Exercise: adjusting the strain along [0001] under uniaxial stress to set the mean nearest-neighbour distance of AlBN2 (P3m1)

For AlBN2 (P3m1), which strain along [0001] under uniaxial stress gives a mean nearest-neighbour distance of 1.6342 Å, to within 0.0006 Å? Calculations with CHGNet 0.3.0, run in the chgnet package, will tell us. Calculations can only be run at the following settings: -1.2, 0, +1.2 and +2.4 %.

A first run at 0 % yields 1.6392 Å.

Our value is too high. It is known that stretching a crystal usually moves its atoms apart, so the search continues with −1.2 %. This gives 1.6343 Å. This is within the tolerance, so the search stops here.